## Finding the biaxial strain in the (100) plane at which Zn3Se2S (Cmc2_1) reaches a given mean nearest-neighbour distance

In this exercise we look for the biaxial strain in the (100) plane at which Zn3Se2S (Cmc2_1) has a mean nearest-neighbour distance of 2.393 Å, within 0.002 Å. The calculations are done with Stillinger-Weber in LAMMPS. The setting cannot be varied freely here, because results can be obtained at -4.5, -3, -1.5 and 0 % and at no other values.

We begin at −4.5 % and obtain 2.351 Å. At this stage the value is too low. It is known that stretching a crystal usually moves its atoms apart, and so the setting −3 % should bring the value closer to the target. The run gives 2.363 Å. Drawing a straight line through the last two results, we expect the target near +0.7 %. We therefore run at 0 %, the closest setting available, and obtain 2.392 Å. The result lies within the tolerance, and the search for 2.393 Å is complete after three runs.